The task: find the pressure at which Al3GaAu2 (Pmmm) has a lattice parameter b of 3.96 Å, give or take 0.01 Å. Each trial is a PBE calculation run in VASP 6.6.1. Only the settings 0, 3, 6 and 9 GPa are open to us, so we work with these.

The first run, at 9 GPa, gives 3.88 Å. The value so far is too low. Since pressure usually shortens the lattice parameters, the next setting should be 3 GPa. It gives 3.97 Å.

This is within the tolerance, so the search ends here. An interpolation between the runs shows that exactly 3.96 Å would come at about 3.67 GPa.